Which of 13 crystals with the chalcopyrite structure has a band gap of 0.9 eV, within a tolerance of 0.1 eV? To answer this, the band gap is computed for each candidate in turn with PBEsol in the unnamed code.

Previous calculations have established the shortest interatomic distance of each candidate, and these values are summarized in the table.

| candidate | shortest distance (Å) |
|---|---|
| CdSiP2 | 2.255 |
| InAgSe2 | 2.606 |
| AgGaS2 | 2.289 |
| ZnSiP2 | 2.255 |
| CdGeAs2 | 2.447 |
| ZnGeP2 | 2.334 |
| ZnGeAs2 | 2.436 |
| ZnSnP2 | 2.360 |
| GaAgSe2 | 2.426 |
| AgInTe2 | 2.746 |
| ZnSnAs2 | 2.449 |
| GaCuSe2 | 2.381 |
| AlBN2 | 1.605 |

The choice of candidates rests on earlier findings for crystals with the chalcopyrite structure, according to which their shortest interatomic distances and band gaps mostly vary in opposite directions.

For InAgSe2, the first candidate, the band gap is found to be 0.1 eV.

This result is too low, so a crystal with a smaller shortest interatomic distance is taken next: ZnGeP2, whose shortest interatomic distance is 2.334 Å. It gives 1.1 eV.

A linear estimate from the last two results puts the target near a shortest interatomic distance of 2.388 Å. Of the candidates still available, GaCuSe2, at 2.381 Å, is closest, and its calculation yields 0.1 eV.

Since the value falls short of the target, the search turns to a crystal with a smaller shortest interatomic distance, namely ZnSnP2 (2.360 Å). The result is 0.8 eV.

ZnSnP2 meets the target with a value of 0.8 eV. The search required four runs.